Searching crystals of space group P-6m2 for a chosen density

Which of 13 crystals of space group P-6m2 has a density of 2.02 g/cm³, within 0.30 g/cm³? We calculate the density with r2SCAN in VASP 6.6.1, one candidate at a time. Here are the candidates with their mean atomic mass, which is known in advance.

| candidate | mean atomic mass (u) |
|---|---|
| InCoSn2 | 103 |
| LuSc2AlO6 | 39 |
| Ca2Sc2As2C | 47 |
| Co3Cu | 60 |
| Mg5HgO6 | 35 |
| TaNb4N5 | 62 |
| SrTaSe2 | 107 |
| LaSb2As3 | 101 |
| Ni4GeSn | 71 |
| W5MoN6 | 92 |
| ZrHf2NbN4 | 75 |
| TaVPC | 69 |
| SiCO4 | 17 |

Among crystals of space group P-6m2, earlier results suggest that the density is mostly higher when the mean atomic mass is higher. The search makes use of this trend.

A first calculation for SrTaSe2 gives 6.67 g/cm³.

Too high. The next choice is TaVPC, with a lower mean atomic mass of 69 u, and it yields 7.41 g/cm³.

Against the rule of thumb, TaVPC took us further from the target. The mean atomic mass is clearly not the only factor, so the search continues. Since the result is above the target, we look for a lower mean atomic mass. SiCO4, at 17 u, gives 2.17 g/cm³.

That is close enough to 2.02 g/cm³, and the search among the crystals is complete.